# Biaxial strain in the (010) plane as a control on the volume per atom of GeSnO4 (Pmn2_1)

Calculations with rigid-ion Morse in LAMMPS are used to determine the biaxial strain in the (010) plane at which GeSnO4 (Pmn2_1) has a volume per atom of 10.369 Å³, to within 0.020 Å³. It should be kept in mind that the calculations were restricted to -3, -2, -1 and 0 %.

Starting at 0 %, the result is 10.642 Å³.
The current value is too high, and the physics offers a clear guide here: stretching a crystal usually gives it more volume. Following this, the search turns to -1 %, where the value is 10.529 Å³.
The last two runs, joined by a straight line, point to roughly -2.4 %. At -2 %, the closest setting available, the value is 10.417 Å³.
That moved toward the target without reaching it. Continuing in the same direction to -3 % gives 10.304 Å³.
It is not possible to reach 10.369 Å³ within the tolerance with the available settings. The two neighbouring settings -3 % and -2 % give results on either side of it, the closer being -2 % at 10.417 Å³. Taking a straight line between them, the target would correspond to about -2.4 %.

The runs discussed so far are gathered below, arranged in the sequence in which they were performed.

| strain (%) | volume per atom (Å³) |
|---|---|
| 0 | 10.642 |
| -1 | 10.529 |
| -2 | 10.417 |
| -3 | 10.304 |